Calculations with PBEsol, run in SIESTA, can tell us at which strain along [110] under uniaxial stress the uniaxial stress of ScPO4 (I4_1/amd) comes to 1.66 GPa, within a tolerance of 0.20 GPa. It helps to keep in mind that the calculations cover just -1.5, -0.75, +0.75 and +1.5 %, and nothing beyond these settings.

At -0.75 %, the starting point, the result is -0.80 GPa.

With the current result too low, physics offers a clear hint: more stretching needs more tensile stress. Following that hint, the search moves to +1.5 %, which gives 1.57 GPa.

That result lies within the tolerance, and the search ends here, after two runs.